At which biaxial strain in the (0001) plane does the mean nearest-neighbour distance of LiNbO3 (R-3c) come to 2.017 Å, within 0.001 Å? We answer this with SevenNet-0 calculations in SevenNet 0.13.0. The settings we can compute are limited to 0, +0.5, +1 and +1.5 %.

Our first run is at 0 % and gives 2.006 Å. The value so far is too low. Since stretching a crystal usually moves its atoms apart, the next setting to try is +1 %, which gave 2.022 Å.

Drawing a straight line through the last two results puts the target at about +0.69 %. We run at +0.5 %, the closest setting available, and get 2.017 Å. That is within the tolerance, so the search stops here.

The table below lists every run from this section in the order it was carried out.

| strain (%) | mean nearest-neighbour distance (Å) |
|---|---|
| 0 | 2.006 |
| 1 | 2.022 |
| 0.5 | 2.017 |